We searched for the pressure that brought the Grüneisen parameter of SrS (rock salt) to 1.41, within 0.01, using PBEsol calculations in VASP 6.6.1. Calculations were possible only at 0, 1, 2, 3 and 4 GPa, so the search was restricted to these settings.

A first run was made at 0 GPa. It gave 1.45.

The first result, obtained at the end of the available range, was too high. Only one direction was left to search, and 2 GPa was tried next. It gave 1.37.

The last two runs, joined by a straight line, pointed to about 1.0 GPa. The next run was therefore made at 1 GPa, the nearest available setting, and gave 1.41.

This was close enough to the target, and we stopped the search at that point.

The following table records every run, in the sequence in which it was done.

| pressure (GPa) | Grüneisen parameter at 300 K |
|---|---|
| 0 | 1.45 |
| 2 | 1.37 |
| 1 | 1.41 |